## Volume per atom of Si5Sn (P2_1/m) as a function of biaxial strain in the (001) plane

The aim is to find the biaxial strain in the (001) plane at which the volume per atom of Si5Sn (P2_1/m) reaches 23.63 Å³, within 0.06 Å³. This is determined by calculations with GFN1-xTB in tblite. Calculations can be carried out only at the following settings: -2, -1, 0, +1 and +2 %.

At -2 %, the first run yields 22.79 Å³.

At this stage the result was too low. It is known that stretching a crystal usually gives it more volume. Accordingly, the search moved to 0 %, where the calculated value was 23.35 Å³.

The straight line through the two most recent points crosses the target at about +1.0 %. A run at +1 %, the nearest available setting, gives 23.65 Å³.

This satisfies the tolerance. In total the search comprised three runs.